We have 12 crystals that contain silicon. We want one with a band gap of 5.5 eV, give or take 0.3 eV. Each candidate is calculated in turn, using r2SCAN+D4 in the unnamed code.

Below is the known mean atomic mass of each candidate.

```
candidate,mean atomic mass (u)
SiS2 (I-42d),31
NiSi (P2_13),43
BaSiO3 (P2_12_12_1),43
Hf3Si2 (P4/mbm),118
SiF4 (I-43m),21
Si3N4 (P6_3/m),20
CaFeSi2O6 (C2/c),25
SiS2 (Ibam),31
SiC (zinc blende),20
SiO2 (C2/c),20
VSi2 (P6_422),36
SiO2 (P4_12_12),20
```

We can use a trend seen in crystals that contain silicon. Those with a higher mean atomic mass mostly have a smaller band gap.

Our first calculation is for SiF4. It gives 8.9 eV. Too high, so the next pick has a higher mean atomic mass. That is BaSiO3, at 43 u, and it comes out at 5.4 eV. So this is the crystal that matches the target of 5.5 eV. The search ends.